Task: find the biaxial strain in the (111) plane at which InN (zinc blende) has a density of 6.457 g/cm³ (tolerance 0.010 g/cm³). Calculations are run with PBE in VASP. No settings other than 0, +1, +2 and +3 % can be run.

The first run is made at 0 %. Result: 6.637 g/cm³.

Result so far: too high. It is known that stretching a crystal usually lowers its density. Accordingly, +2 % was run next and gave 6.457 g/cm³.

This falls within the tolerance, so no further settings were tried.